Question: at which share of Mo replaced by Hf does the mean nearest-neighbour distance of WMo3Se8 (Pmm2) reach 2.628 Å, within 0.005 Å? We answer this with PBE+D3(BJ) calculations in GPAW. Only the settings 0, 33.3, 66.7 and 100 % are available for runs.

At 66.7 %, the first calculation gives 2.576 Å. This is too low. One run does not show which way to go, so we try 100 % next. It gives 2.628 Å. That is within the tolerance of the target. The search ends here.